For MoTeS (Cm), the strain along [001] under uniaxial stress was sought at which the calculated density equals 6.582 g/cm³ within 0.006 g/cm³. All runs used PBE+D3(BJ) in VASP. At 0, +1.5, +3 and +4.5 %, and at no other setting, runs could be performed.

A value of 6.709 g/cm³ is obtained in the first run, at 0 %. The value obtained so far is too high. Since stretching a crystal usually lowers its density, the next run uses +3 %, which gives 6.623 g/cm³. A linear estimate from the last two points puts the target near +4.4 %, so the next run is at +4.5 %, the closest available setting. It yields 6.584 g/cm³. This lies within the tolerance, so the search ends here.

All runs described above are listed below in the order in which they were made.

| strain (%) | density (g/cm³) |
|---|---|
| 0 | 6.709 |
| 3 | 6.623 |
| 4.5 | 6.584 |